PET-OMat-S calculations in UPET, one candidate at a time, seek a Young's modulus of 77 GPa (within 6 GPa) among 11 crystals that contain silver. The volume per atom of each candidate is known from earlier calculations:

```
candidate           volume per atom (Å³)
Cu5AgSn2 (Pmm2)                   15.350
Co3NiCu8Ag4 (P3m1)                13.209
Rb3Ag3As2 (R-3m)                  31.766
YCoAgB2 (I-4m2)                   12.787
CdCuAgSiSe4 (I-4)                 24.664
TiAgRuW (P4mm)                    16.295
Co2NiAg (I4/mmm)                  12.567
AgRh3 (Cu3Au type)                14.872
SrGaAg2 (R-3m)                    25.190
Cu4Ag3 (I4/mmm)                   14.383
NiAg (P4/mmm)                     14.113
```

For crystals that contain silver, earlier results link a larger volume per atom mostly to a lower Young's modulus. The search uses this to choose candidates.

The search starts with NiAg, whose Young's modulus comes out as 122 GPa. This is too high, so a crystal with a larger volume per atom comes next: Cu5AgSn2, with 15.350 Å³. It gives 80 GPa. After two runs, Cu5AgSn2 meets the target with 80 GPa.